### A search among crystals that contain oxygen for a chosen band gap

Goal: a band gap of 2.32 eV, to within 0.10 eV. The candidates are 8 crystals that contain oxygen. vdW-DF-cx calculations in VASP are run for one at a time. The geometry was not relaxed here. That step used HSE06 beforehand. Known beforehand is the mean atomic mass of each candidate:

| candidate | structure | mean atomic mass (u) |
|---|---|---|
| ScVO4 | I4_1/a | 26.65 |
| BaCaTi2O6 | Pmm2 | 36.91 |
| ScTaO4 | P2/c | 48.32 |
| SnO2 | rutile | 50.24 |
| BaTi2PbO6 | Pmm2 | 53.63 |
| MgGeO3 | R-3 | 28.99 |
| InCuO2 | R-3m | 52.59 |
| BaSrTi2O6 | Pmm2 | 41.67 |

Earlier results for crystals that contain oxygen show a trend. Those with a higher mean atomic mass mostly have a smaller band gap. This guides the choice.

For BaSrTi2O6, the first candidate, the calculation gives 2.17 eV.

This falls short. A lower mean atomic mass should help, so MgGeO3 is tried. Its mean atomic mass is 28.99 u, its result 4.24 eV.

Too high. We move to a higher mean atomic mass and pick BaCaTi2O6 (36.91 u). The result is 2.26 eV.

It meets the tolerance. This crystal is the answer, found after three runs.